Targeting a prescribed strain normal to the plane of Al2Pt (antifluorite) via the biaxial strain in the (001) plane

We determine the biaxial strain in the (001) plane at which the strain normal to the plane of Al2Pt (antifluorite) reaches −1.24 % within 0.20 %, using PET-OMAD-S calculations in UPET 0.3.1. Calculations are available only at the following settings: -2, -1, +1 and +2 %.

The first setting, −1 %, yields 1.22 %. The result so far is too high. Given that a crystal that is stretched in a plane usually gets thinner across it, +2 % is chosen next and yields −2.30 %. A linear fit to the two most recent results places the target near +1.1 %. At +1 %, the nearest setting available, the result is −1.19 %. This meets the target of −1.24 % within tolerance, and the search stops.

The runs, in chronological order, are summarized in the following table.

```
strain (%)  normal strain (%)
−1                       1.22
2                       −2.30
1                       −1.19
```